Out of 14 crystals of space group R3m that contain silver, which one has a volume per atom of 16.73 Å³, within 0.60 Å³? We calculate volume per atom one candidate at a time with PBE in VASP 6.6.1.

What we do know up front is the mean atomic mass of every candidate:

```
candidate    mean atomic mass (u)
TiAl2Ag                     52.43
InCuAg                      95.41
HfAgS2                      87.62
Al3CoAg                     49.55
In7Ag4Sb                   113.08
Li3Ag2BrCl4                 45.83
AgPb4Se4S4                 106.21
AgNO3                       33.97
Li2Ag                       40.58
Cd2AgAuBi2                 157.94
NiAg2Ru                     93.88
RbAgIBr                    100.04
GaCuAg                      80.38
Cu3Ag3Sn2                   93.96
```

Here's a helpful pattern: among crystals of space group R3m that contain silver, the mean atomic mass and the volume per atom tend to rise together. A higher mean atomic mass mostly means a larger volume per atom.

We start with Al3CoAg, and its volume per atom comes out at 15.31 Å³.

Too low. Next is TiAl2Ag, whose mean atomic mass is higher at 52.43 u, and it gives 16.80 Å³.

That's within the tolerance of the target, so we have found our crystal.